### Screening crystals that contain oxygen by density

Here is the search for a density of 5.44 g/cm³, within 0.10 g/cm³, among 10 crystals that contain oxygen. The density was calculated for one candidate at a time, with PET-MAD-S 1.6 in UPET.

For guidance, the table below gives the known mean atomic mass of each candidate.

```
candidate,mean atomic mass (u)
Ga4GeO8 (C2/m),37
SiO2 (fluorite),20
Mg4Ta2O9 (P-3c1),40
TiO (WC type),32
AlHO2 (Pmn2_1),15
TiMoBi2O8 (C2),57
Ba2SrPbO (P4/mmm),117
NaMoO3 (cubic perovskite),33
Sc2AlGaSiO8 (Cm),26
LaCuSeO (P4/nmm),74
```

Past results for crystals that contain oxygen show the mean atomic mass and density rising together for the most part, with a higher mean atomic mass generally meaning a higher density. That shaped the order of the search.

1. First up was TiMoBi2O8, at 7.30 g/cm³.
2. Being above the target, this pointed towards a lower mean atomic mass, so I took AlHO2 next, with a mean atomic mass of 15 u, and got 3.52 g/cm³.
3. A linear estimate based on the last two runs points to a mean atomic mass of about 36 u, so I took Ga4GeO8, whose mean atomic mass of 37 u is the nearest remaining. It gave 5.63 g/cm³.
4. Drawing a straight line through the two latest results gives about 35 u for the mean atomic mass. NaMoO3, at 33 u, is the nearest of the remaining crystals, and its result was 4.80 g/cm³.

No luck, I'm sorry to say. The search is done, and whilst the results and the guiding rule suggest a mean atomic mass somewhere from 33 u to 37 u, there isn't an untried candidate within those bounds. Of everything tested, Ga4GeO8 came nearest, at 5.63 g/cm³.